### Volume per atom of BaS (rock salt) as a function of pressure

Target: volume per atom of BaS (rock salt) equal to 30.922 Å³ (tolerance 0.050 Å³). Varied: pressure. Method: PBEsol, Quantum ESPRESSO. Calculations are available only at 0, 0.5, 1 and 1.5 GPa.

Run 1: 0.5 GPa, result 31.561 Å³. The current value is too high. Since pressure lowers the volume per atom, the next setting is 1.5 GPa, which gives 30.948 Å³. The result matches 30.922 Å³ within the tolerance. The search ends after two runs.